Target: a density of 15.771 g/cm³ for WC (WC type), within 0.060 g/cm³. Setting: biaxial strain in the (0001) plane. Method: PET-OMat-S in UPET 0.3.1. For this, the options are -4.5, -3, -1.5 and 0 %, with nothing outside that list.

The first run, at 0 %, gives 15.379 g/cm³.
-3 % comes next, because the value is too low and stretching a crystal usually lowers its density. This run gives 16.138 g/cm³.
The last two runs, joined by a straight line, suggest about -1.5 %. At -1.5 %, the nearest setting on offer, the result is 15.755 g/cm³.
That falls within tolerance, which finishes the search in three runs.